# Locating a required transverse speed of sound among crystals of three elements

Problem: 17 crystals of three elements are candidates for a transverse speed of sound of 2.73 km/s, within 0.10 km/s. We calculate them one by one with LDA in SIESTA. From earlier calculations, the candidates have the following values of mean nearest-neighbour distance.

| candidate | structure | mean nearest-neighbour distance (Å) |
|---|---|---|
| Co2IrSn3 | Cmmm | 2.610 |
| TiVN2 | P-3m1 | 2.067 |
| Hg3Te2Se | I-4m2 | 2.727 |
| Pb3SeS2 | P-3m1 | 2.961 |
| In3AsN2 | I-4m2 | 2.258 |
| GeSnO4 | Cmmm | 1.929 |
| RbMgF3 | cubic perovskite | 2.156 |
| TaNbSi2 | P4/mmm | 2.533 |
| NaLi5P2 | P3m1 | 2.494 |
| Be5SeS4 | I-4m2 | 2.088 |
| Ga2SbAs | P-4m2 | 2.516 |
| Sn2SbCl | P-6m2 | 3.061 |
| NaCuS | P4/nmm | 2.525 |
| BaNbO3 | cubic perovskite | 2.194 |
| Pt2NCl | P-4m2 | 2.111 |
| BaNa2S2 | P-3m1 | 2.846 |
| NiPtMo | Imm2 | 2.600 |

Guide: in earlier results for crystals of three elements, the transverse speed of sound is mostly lower where the mean nearest-neighbour distance is larger. Calculating GeSnO4 first yields a transverse speed of sound of 3.36 km/s. Since the value is too high, Be5SeS4 follows, its mean nearest-neighbour distance being larger at 2.088 Å. It yields 4.86 km/s. The value for Be5SeS4 is further off than before, against the rule of thumb. Mean nearest-neighbour distance is not all that matters, and the search continues. Since the value is too high, Co2IrSn3 follows, its mean nearest-neighbour distance being larger at 2.610 Å. It yields 2.82 km/s. This is the one looked for. It agrees with 2.73 km/s within the tolerance.